Here we search 14 crystals that contain indium for a mean nearest-neighbour distance of 2.263 Å, allowing 0.030 Å either way. Every calculation is a PET-MAD-S 1.6 run in UPET, made for one candidate before moving on. The known mean atomic masses of the candidates are these.

\begin{tabular}{lrr}
\hline
candidate & structure & mean atomic mass (u) \\
\hline
Al3In2As3P2 & Imm2 & 60 \\
InAlN2 & Pna2\_1 & 42 \\
Al2In6Sb2As5P & Imm2 & 87 \\
In2SbN & Pmn2\_1 & 91 \\
AlGaIn2Sb2As2 & Pm & 90 \\
AlIn3As2N2 & R3m & 69 \\
In3Bi & Fm-3m & 138 \\
GaIn2N3 & P-3m1 & 57 \\
GaIn2As3 & P3m1 & 87 \\
In2CdTe4 & Ama2 & 122 \\
AlGa3In2N6 & Cm & 46 \\
Al2In2As3P & Pm & 67 \\
AlInO3 & R3c & 38 \\
Ga2In2SbAsP2 & P1 & 78 \\
\hline
\end{tabular}

Previous results for crystals that contain indium suggest that a higher mean atomic mass generally accompanies a larger mean nearest-neighbour distance. The choice of candidate is guided by this.

The first candidate is Al2In6Sb2As5P, whose mean nearest-neighbour distance comes out at 2.552 Å.

The result is above the target. The next candidate should have a lower mean atomic mass, and Al2In2As3P, at 67 u, gives 2.469 Å.

Too high, so a lower mean atomic mass is wanted. We take AlGa3In2N6 (46 u), which yields 1.960 Å.

Drawing a straight line through the two most recent results, we expect the target near a mean atomic mass of 59 u. The closest remaining candidate is Al3In2As3P2, at 60 u, which yields 2.462 Å.

The straight line through the last pair of results reaches the target at a mean atomic mass of about 54 u. We therefore take GaIn2N3, whose mean atomic mass is 57 u, and find 2.234 Å.

This crystal is therefore the one we wanted, found after five runs.